## A crystal among crystals of space group I-42d with the target density

My goal was to find, among 10 crystals of space group I-42d, one whose density comes to 5.469 g/cm³ within 0.070 g/cm³. I ran PBE calculations in GPAW 26.7.0 for one candidate at a time.

These are the candidates, each with its known mean atomic mass:

```
candidate  mean atomic mass (u)
SiTe2                     94.43
ZnSnP2                    61.51
Ga2BiSb                  117.55
ZnBi2S4                   87.37
ZnSnSb2                  106.90
SnSe2                     92.22
MgSnN2                    42.76
SiSe2                     62.01
MgGeAs2                   61.69
SiS2                      30.74
```

From what we already know about crystals of space group I-42d, a higher density usually comes with a higher mean atomic mass. That guided the next pick.

For MgGeAs2, my first calculation, I got 4.011 g/cm³. As the last result was too low, the search moved to a higher mean atomic mass and took SiTe2 (94.43 u), giving 4.458 g/cm³. That was too low. I tried Ga2BiSb next, with a mean atomic mass of 117.55 u, which is higher, and found 6.179 g/cm³. From a linear estimate based on the last two results, the target should be near a mean atomic mass of 108.01 u. The closest remaining candidate is ZnSnSb2, at 106.90 u, which gave 5.471 g/cm³. So this one fits, and I did not need to look further.